TaNb2VN4 (Pmm2): adjusting pressure to reach a given lattice parameter a

At what pressure does the lattice parameter a of TaNb2VN4 (Pmm2) reach 2.913 Å, within 0.001 Å? We answer this with LAK calculations in VASP 6.6.1. We can carry out calculations at 0, 3, 6 and 9 GPa, and at no other settings.

A first calculation at 3 GPa yields 2.923 Å.

Pressure usually shortens the lattice parameters, as is well established. With the value too high, the search moves to 9 GPa and obtains 2.904 Å.

Drawing a straight line through the last two results suggests about 6.2 GPa. The nearest setting we can use is 6 GPa, giving 2.913 Å.

That is within the tolerance of the target, so the search stops here.